Here, 11 films with (11-20) faces are candidates for an electron affinity of 0.75 eV, with a tolerance of 0.10 eV. Their electron affinities are calculated singly with vdW-DF2, run in SIESTA 5.4.2, until one fits. The atomic positions and cell shapes come from a prior relaxation at the PBE level.

Previous calculations have established the band gap of all the candidates, which are summarised in the table below.

```
candidate        crystal structure   film  band gap (eV)
MgSnN2(11-20)                 P3m1  6.9 Å           0.48
Al5As3P2(11-20)                R3m  4.0 Å           2.30
ZnGeN2(11-20)                  R3m  8.1 Å           0.38
ZnGeSeC(11-20)                 R3m  5.3 Å           0.30
Ga2SbAs(11-20)                P3m1  6.3 Å           0.50
K2HCl(11-20)                  R-3m  8.6 Å           3.36
B2PN(11-20)                    R3m  5.8 Å           1.37
Na3ICl2(11-20)               P-3m1  8.5 Å           3.21
KCaCO3F(11-20)               P-6m2  5.2 Å           3.92
MnCdTe2(11-20)                 R3m  9.2 Å           0.44
Ga2PN(11-20)                  P3m1  3.6 Å           2.17
```

For films with (11-20) faces, earlier work suggests a general tendency: where the band gap is larger, the electron affinity is mostly smaller. The search makes use of this.

Calculated first, Ga2SbAs(11-20) has an electron affinity of 4.57 eV. Since the value is too high, the next candidate should have a larger band gap. K2HCl(11-20), with 3.36 eV, gives 0.76 eV. With this value close to 0.75 eV, the search has found its crystal after two runs.